Finding the pressure that gives AlB3N4 (Imm2) a set mean nearest-neighbour distance

Using PET-MAD-S 1.6+D3(BJ) in UPET, we searched for the pressure giving a mean nearest-neighbour distance of 1.489 Å for AlB3N4 (Imm2), to within 0.001 Å. The search was limited to the settings for which runs were possible, namely 0, 1.5, 3 and 6 GPa.

Starting at 0 GPa, we obtained 1.495 Å.

The value was too high. Since pressure usually brings the atoms closer together, the next run used 1.5 GPa, which gave 1.492 Å.

A linear estimate from the last two runs put the target near 3.0 GPa, so we ran at 3 GPa, the closest setting available. It gave 1.489 Å.

This was within the tolerance, and the search ended after three runs.